This section determines the biaxial strain in the (100) plane at which the density of SnO2 (rutile) reaches 6.762 g/cm³, within 0.020 g/cm³. The answer is obtained from r2SCAN calculations in the unnamed code. The available runs are restricted to the settings -3, -1.5, 0, +1.5 and +3 %.

The initial run is made at 0 % and gives 6.902 g/cm³. The last value was too high. Because stretching a crystal usually lowers its density, the search continued at +3 %, where the value is 6.761 g/cm³. The value is within the tolerance of the target, so the search stops here, after two runs in total. The setting for exactly 6.762 g/cm³, interpolated between the runs, is about +2.98 %.